### Matching a required density of states near the Fermi level within films that contain titanium

The task is to find which of 9 films that contain titanium has a density of states near the Fermi level of 0.804 states/eV per atom, within 0.020 states/eV per atom. We calculate the density of states near the Fermi level one candidate at a time with PBE in the unnamed code. Earlier calculations supply the mean nearest-neighbour distance for every candidate. The table collects these values.

| candidate | crystal structure | film | mean nearest-neighbour distance (Å) |
|---|---|---|---|
| LiTiO2(100) | I4_1/amd | 10.2 Å | 1.995 |
| TiVSi2Ge2(110) | F222 | 6.3 Å | 2.453 |
| TiAlCu2(110) | P4mm | 6.2 Å | 2.503 |
| TiRuO4(010) | Cmmm | 6.7 Å | 1.889 |
| ZrTiN2(11-20) | R-3m | 6.3 Å | 2.062 |
| TiS(10-10) | – | 8 Å, S at the surface | 2.398 |
| TiTaAlC(11-20) | P-3m1 | 6.2 Å | 2.230 |
| TiTaO4(110) | I4_1md | 4.8 Å | 1.895 |
| HfTiCN(11-20) | R3m | 7.9 Å | 2.104 |

Within films that contain titanium, a larger mean nearest-neighbour distance mostly means a higher density of states near the Fermi level, as earlier results show. This trend steers the selection.

The first calculation, for TiVSi2Ge2(110), returns a density of states near the Fermi level of 0.631 states/eV per atom. Below target. Next comes TiAlCu2(110), with a larger mean nearest-neighbour distance (2.503 Å), and the result is 0.799 states/eV per atom. This crystal satisfies the target of 0.804 states/eV per atom within the tolerance, and the search closes after two runs.